Among 8 crystals that contain nitrogen, which one has an effective hole mass of 0.49 mₑ, within 0.01 mₑ? We calculate the effective hole mass one candidate at a time with r2SCAN in VASP.

To start with, this is the minimum direct gap of each candidate from earlier calculations:

```
candidate,minimum direct gap (eV)
Sc2AlN3 (Immm),2.0
Y3Ga4N7 (C2/m),2.2
B4PN3 (Pm),1.9
GaAl3N4 (P-43m),4.0
ScAlIn2N4 (C2/m),2.4
Sr6BiSbN2 (Fm-3m),0.6
YSc2AlN4 (I-4m2),0.8
In2BN3 (P6_3mc),0.7
```

We lean on earlier results for crystals that contain nitrogen here, which show that those with a larger minimum direct gap mostly also have a larger effective hole mass. Beginning with B4PN3, we get an effective hole mass of 0.30 mₑ. Since that is too low, GaAl3N4, with a larger minimum direct gap of 4.0 eV, is next. Result: 0.64 mₑ. We're above the target, so we pick ScAlIn2N4, whose minimum direct gap of 2.4 eV is smaller. That gives 0.49 mₑ. That matches the target of 0.49 mₑ, so this is the crystal the search was after.